Selecting a crystal with a target mean nearest-neighbour distance from crystals of space group R32

From 12 crystals of space group R32, a crystal with a mean nearest-neighbour distance of 1.63 Å, within 0.02 Å, was sought. Each candidate was calculated individually with PBE in VASP 6.6.1.

The mean atomic mass was already known for every candidate and is listed below.

```
candidate   mean atomic mass (u)
HgPbO3                      91.2
CaRu2SnO6                   45.7
CdSnO3                      55.8
CaSc2NbO6                   31.9
BaSc2ZrO6                   41.4
Ca2SiCO6                    21.6
LuYAl2O6                    41.4
LaIn3B4O12                  35.9
CaHfAl2O6                   36.9
SrGeO3                      41.6
LaYGa2O6                    46.3
Al3InO6                     29.2
```

The choice was guided by earlier results for crystals of space group R32, in which a higher mean atomic mass mostly went with a larger mean nearest-neighbour distance.

A first calculation for CaSc2NbO6 yielded a mean nearest-neighbour distance of 2.00 Å. As the last result was too high, the search moved to a lower mean atomic mass and took Ca2SiCO6 (21.6 u), giving 1.62 Å. With this result, the crystal that was looked for had been found.